A target volume per atom among crystals of space group R32

There are 12 crystals of space group R32 to choose from, and the target is a volume per atom of 11.5 Å³, within 0.6 Å³. Each candidate gets its own PBEsol calculation in GPAW 26.7.0.

Known values of mean atomic mass for all candidates are collected below.

| candidate | mean atomic mass (u) |
|---|---|
| SrHfFe2O6 | 47.4 |
| Nb3Pt2Mo3 | 119.6 |
| Ta3Nb3Ge2 | 120.9 |
| MgHfAl2O6 | 35.3 |
| Hf3Nb3Si2 | 108.8 |
| Pb5As | 185.2 |
| SrAl2SnO6 | 35.6 |
| VMnO3 | 30.8 |
| LaCo3B4O12 | 27.5 |
| CaAl2SnO6 | 30.9 |
| YAlSe3 | 70.6 |
| BaTiAl2O6 | 33.5 |

Among crystals of space group R32, a higher mean atomic mass has mostly gone together with a larger volume per atom in earlier results, and that pattern guides the search.

Starting with MgHfAl2O6, the calculation gives 9.4 Å³.

To bring the value up, a crystal with a higher mean atomic mass is chosen: SrHfFe2O6, at 47.4 u. It gives 10.7 Å³.

A straight line through the last two results puts the target at a mean atomic mass of about 54.8 u. Of the candidates left, YAlSe3 comes nearest (70.6 u), and it gives 24.2 Å³.

After three runs, the search ends without a match. Judging by the results so far and the rule that steered the search, the crystal being sought should have a mean atomic mass between 47.4 u and 70.6 u, yet none of the untried candidates falls in that range. The nearest result came from SrHfFe2O6, at 10.7 Å³.